# A target volume per atom among crystals that contain selenium

Using PBE+D4 in CP2K 2026.2, we work through 9 crystals that contain selenium, one at a time, in search of a volume per atom of 23.11 Å³ within 0.30 Å³.

Each candidate comes with a known mean atomic mass, collected in the table below.

| candidate | structure | mean atomic mass (u) |
|---|---|---|
| MgZnSe2 | Cm | 61.91 |
| In2SeS | P-3m1 | 85.17 |
| AlAgSe2 | I-42d | 73.20 |
| Al2Se3 | R3 | 58.18 |
| Bi3Te2Se | P-3m1 | 160.19 |
| SeS2 | C2 | 47.70 |
| Li3PSeS3 | Cm | 28.37 |
| Cd6Se5S | P3m1 | 91.78 |
| CuSe | zinc blende | 71.26 |

The choice follows a trend from earlier results for crystals that contain selenium: where the mean atomic mass is higher, the volume per atom is mostly larger as well.

We calculate MgZnSe2 first and obtain 24.75 Å³. This is too high, so we turn to a crystal with a lower mean atomic mass: SeS2, with 47.70 u, which gives 23.12 Å³. This crystal meets the target of 23.11 Å³, and the search stops.